Setting the minimum direct gap of B3PN2 (I-4m2) by varying the strain along [100] under uniaxial stress

The aim is a minimum direct gap of 2.500 eV for B3PN2 (I-4m2), within 0.020 eV. The strain along [100] under uniaxial stress required is searched for with HSE06@PBE in GPAW. Structures relaxed previously with PBEsol were used for these calculations. No settings other than 0, +1.5, +3 and +4.5 % were considered in the runs.

A first run at 0 % gives 2.542 eV.

Since the value at the extreme setting was already too high, the search is limited to the settings on one side. +3 % is tried next and gives 2.326 eV.

The target lies between the results at 0 % and +3 %, so +1.5 %, which lies between them, is tried next. It gives 2.435 eV.

No setting meets the target. The neighbouring settings 0 % and +1.5 % give results on either side of 2.500 eV, but neither lies within the tolerance. The closer of the two is 0 %, with 2.542 eV. Linear interpolation between them reaches the target at about +0.6 %.